Finding the biaxial strain in the (0001) plane for a set volume per atom in CuW (R-3m)

The task is to find the biaxial strain in the (0001) plane that brings the volume per atom of CuW (R-3m) to 13.758 Å³, within 0.020 Å³. Each run uses PBEsol in CP2K. Only the settings -2.25, -1.5, -0.75 and 0 % are available for this search.

The initial setting is 0 %, and the result is 13.927 Å³.

The value so far is too high. Since stretching a crystal usually gives it more volume, the search moves to -0.75 %, which gives 13.771 Å³. This result is close enough to 13.758 Å³, and the search ends after two runs.